### Finding a target volume per atom among crystals of four elements

Which of 10 crystals of four elements has a volume per atom of 9.8 Å³, within 0.8 Å³? I calculate the volume per atom with PBEsol in Quantum ESPRESSO, one candidate at a time. The mean atomic mass is known for all candidates. The table below shows it.

| candidate | mean atomic mass (u) |
|---|---|
| ZrNb2MoN4 (P-6m2) | 53.6 |
| GaB4P2N3 (R3m) | 21.7 |
| AlGaIn2P4 (Pmm2) | 56.3 |
| Ca2ZrHfTe6 (P2_1/c) | 111.5 |
| Hf2TiSnO8 (I-42m) | 54.3 |
| Nb2Fe2SbAs (P-4m2) | 82.4 |
| Ba2NiMoS6 (Fm-3m) | 62.2 |
| ZrHf2Si3O12 (P1) | 40.2 |
| CsRb3Pb4Br12 (Pm) | 108.8 |
| Ca6SiGeN2 (Fm-3m) | 36.9 |

Earlier results for crystals of four elements show that those with a higher mean atomic mass mostly have a larger volume per atom. I use this to choose the next candidate. Starting with Hf2TiSnO8, I find 10.8 Å³. This is too high, so I take a crystal with a lower mean atomic mass next: ZrNb2MoN4, whose mean atomic mass is 53.6 u. It gives 10.6 Å³. This is the crystal I was looking for, so the search ends after two runs.